### Search for the biaxial strain in the (0001) plane that gives B7P3N4 (R3m) a target in-plane stress

At which biaxial strain in the (0001) plane does B7P3N4 (R3m) have an in-plane stress of -7.4 GPa? A deviation of up to 0.8 GPa is accepted. The search uses PBEsol calculations run in VASP. The set of accessible settings is limited to -1.5, -0.75, +0.75 and +1.5 %.

Run 1: +0.75 %. Result: 3.7 GPa. The last result was too high. It follows from physics that more stretching needs more tensile stress. The search accordingly proceeds to -1.5 %. The run gives -7.9 GPa. This value is within the tolerance around the target of -7.4 GPa. The search is complete after two runs.